Which of 14 crystals of space group P-42m has an elastic constant C11 of 102 GPa, within 5 GPa? The elastic constant C11 is calculated for one candidate at a time, with SevenNet-0 in SevenNet.

The mean nearest-neighbour distance of each candidate is known from earlier calculations. The table below lists them.

| candidate | mean nearest-neighbour distance (Å) |
|---|---|
| In4SbAsP2 | 2.647 |
| Si5GeSn2 | 2.442 |
| Al4SbAsP2 | 2.437 |
| YAl2InN4 | 2.021 |
| MgZn2SnO4 | 2.062 |
| MgZn2CdO4 | 2.036 |
| Si5Sn2C | 2.157 |
| MgZn2CuO4 | 1.992 |
| Ga4SbAsP2 | 2.443 |
| Si5Sn2Pb | 2.499 |
| MgZn2GeO4 | 2.039 |
| LiAgO | 1.946 |
| Zr2HfSnO8 | 2.065 |
| ScAl2InN4 | 1.988 |

Known trend for crystals of space group P-42m: as mean nearest-neighbour distance rises, elastic constant C11 mostly falls. The choice of candidates follows this.

First: ScAl2InN4. Result: 217 GPa.

Too high. So the next pick has a larger mean nearest-neighbour distance. Si5Sn2Pb, with 2.499 Å, gives 79 GPa.

Drawing a straight line through the last two results gives a mean nearest-neighbour distance of about 2.414 Å. Al4SbAsP2, at 2.437 Å, is the nearest candidate left. Its result is 103 GPa.

This crystal fits. The search is complete after three runs.